Which biaxial strain in the (0001) plane gives Al2SeS (P3m1) a density of 3.115 g/cm³, within 0.005 g/cm³, is determined here by calculations with LDA in GPAW 26.7.0. Runs could be performed at -0.8, 0, +0.8 and +1.6 % and at no other settings.

A first calculation at 0 % gives 3.077 g/cm³. The value so far was too low. Since stretching a crystal usually lowers its density, the next run moved to -0.8 %, which gave 3.112 g/cm³. That result is within the tolerance, and no further runs were needed.